We looked for the biaxial strain in the (10-10) plane at which the density of ScInN2 (R-3m) comes to 6.662 g/cm³, allowing a tolerance of 0.020 g/cm³. Each run used PBEsol in VASP 6.6.1. Bear in mind that we can only look at -2.4, -1.2, 0, +1.2 and +2.4 %, since those are the settings for which runs can be done here.

Starting from 0 %, the first result is 6.561 g/cm³. The value so far is too low. Since stretching a crystal usually lowers its density, the next setting to try is −2.4 %, which gives 6.788 g/cm³.

A straight line through the last two runs reaches the target at about −1.1 %. The nearest available setting is −1.2 %, which gives 6.674 g/cm³. That meets the target within the tolerance, which ends the search after three runs.